The question here is at which pressure the minimum direct gap of HfSnO4 (Cmmm) reaches 2.40 eV, within 0.01 eV. We answer it with PBEsol calculations in GPAW. The settings available for a run are 0, 2.5, 5 and 7.5 GPa, and nothing in between.

At 0 GPa, the first calculation comes out at 2.31 eV.
With the first run at the end of the range already too low, every remaining candidate lies on one side. The workflow picks 2.5 GPa and obtains 2.40 eV.
This meets the target within the tolerance. The search took two runs in total.